### Finding the biaxial strain in the (0001) plane at which Ga2In2GeTe5 (R3m) reaches a chosen volume per atom

The task is to find the biaxial strain in the (0001) plane at which Ga2In2GeTe5 (R3m) has a volume per atom of 26.79 Å³, allowing a deviation of 0.02 Å³. To do so, we perform calculations with PBEsol in SIESTA. In the present case, a calculation can be run at -1.5, -1, -0.5 and 0 % only.

Our starting point is 0 %, which gives 27.19 Å³. The value so far is too high. We know that stretching a crystal usually gives it more volume, so the next setting to try is -0.5 %. It gives 27.06 Å³.

A linear estimate from the last two runs places the target near -1.54 %. The closest setting we can use is -1.5 %, and there the result is 26.80 Å³. This is within the tolerance of the target, so the search ends here after three runs.

All of the calculations described above are gathered below, listed in the order in which they were made.

```
strain (%),volume per atom (Å³)
0,27.19
-0.5,27.06
-1.5,26.80
```